Task: find the biaxial strain in the (0001) plane at which CdHgS2 (P3m1) has a maximum zone-centre phonon frequency without LO shift of 290.69 cm⁻¹, give or take 0.50 cm⁻¹. Each run uses PBEsol in VASP. The available settings are -0.75, 0, +0.75 and +1.5 %. No others can be run.

At +1.5 %, the starting point, the value is 283.95 cm⁻¹.
The first setting was the outermost one available. Its value was too low. So the remaining choices all lie on one side. We try 0 % next and obtain 291.01 cm⁻¹.
That is close enough to 290.69 cm⁻¹. The search stops after two runs.